## Finding the biaxial strain in the (0001) plane at which NbSiC2 (P3m1) reaches a wanted density

The task is to find the biaxial strain in the (0001) plane that brings the density of NbSiC2 (P3m1) to 4.988 g/cm³ within 0.008 g/cm³. I use PBE in VASP for each run. The settings available to me are -2.4, -1.6, -0.8 and 0 %, and nothing in between.

At -0.8 % I obtain 4.929 g/cm³. So far the value is too low. From physics, stretching a crystal usually lowers its density. I therefore continue with -2.4 %, and the result is 5.040 g/cm³.

A straight line through the last two runs reaches the target at about -1.65 %. The nearest available setting is -1.6 %, which gives 4.983 g/cm³. This is within the tolerance, so the search ends here after three runs.